The pressure at which W2Si3Ge (Cmmm) reaches the wanted lattice parameter c

To find the pressure at which W2Si3Ge (Cmmm) has a lattice parameter c of 9.1149 Å (within 0.0080 Å), I did a series of PET-OMAD-S runs with UPET. I should mention that I'm limited to 0, 2.5, 5 and 7.5 GPa, and runs at any other setting aren't possible.

To begin with I did a run at 5 GPa and got 9.0611 Å. Because pressure usually shortens the lattice parameters, a value that is too low tells you which side of the range to search. I therefore went to 0 GPa and got 9.1373 Å. A straight line through the last two runs reaches the target at about 1.5 GPa. The nearest available setting is 2.5 GPa, which gave 9.0982 Å. So the search ends without a match. The target, 9.1149 Å, falls between the results for the neighbouring settings 0 GPa and 2.5 GPa, and neither is within the tolerance. The closest result is 9.0982 Å, for 2.5 GPa. On a straight line between the two, the target would be met at about 1.4 GPa.